### Finding the biaxial strain in the (001) plane that gives NiOs3Sb3As5 (Pm) a chosen mean nearest-neighbour distance

Using PBE in the unnamed plane-wave code, we look for the biaxial strain in the (001) plane that brings the mean nearest-neighbour distance of NiOs3Sb3As5 (Pm) to 2.5050 Å, within 0.0010 Å. Calculations are available at -3, -2, -1 and 0 % and at no other settings.

We start at 0 %. This gives 2.5135 Å. At this point the value is too high. It is known that stretching a crystal usually moves its atoms apart, so the search moves to -1 %. The result there is 2.5053 Å. The run at -1 % gives 2.5053 Å, which is close enough to 2.5050 Å. In total, the search took two runs.